We have 14 crystals of space group C2. We want one with a volume per atom of 19.56 Å³, give or take 0.50 Å³. Each candidate is calculated separately with PBEsol in VASP. Here are the candidates with their mean atomic mass. These values are known in advance.

| candidate | mean atomic mass (u) |
|---|---|
| V2FeCuO7 | 30.3 |
| Tl2Fe2Ni2TeS3 | 86.2 |
| Si2GePbO8 | 38.7 |
| Ga2CdSe2S2 | 67.7 |
| La3YTe4O4 | 90.0 |
| Ga5Sb3N2 | 74.2 |
| KLiTaNbO6 | 41.6 |
| In5As2P3 | 81.7 |
| TaNb2Al2W3 | 121.5 |
| Al2In5N7 | 51.9 |
| NbCrP8 | 39.3 |
| Sc2In2As3F3 | 60.1 |
| Ti2SnO6 | 34.5 |
| WC3O8 | 29.0 |

Here is a useful pattern from earlier results. Among crystals of space group C2, the volume per atom is mostly larger when the mean atomic mass is higher. This guides the search.

We start with KLiTaNbO6. The calculation gives 13.73 Å³. The target is higher than this. We move to a crystal with a higher mean atomic mass. That is Ga5Sb3N2, at 74.2 u. The result is 19.91 Å³. This is the crystal we were looking for. The search stops here.